We look for the biaxial strain in the (100) plane that brings the volume per atom of Hg2SeS (P-4m2) to 26.45 Å³, to within 0.04 Å³, with LDA calculations run in VASP 6.6.1. The available settings are -3.6, -2.4, -1.2 and 0 %, and no others.

We start at -1.2 % and obtain 26.18 Å³.

The value so far is too low. Since stretching a crystal usually gives it more volume, the next setting is 0 %, which gives 26.47 Å³. That meets the target 26.45 Å³ within the tolerance. Search complete after two runs.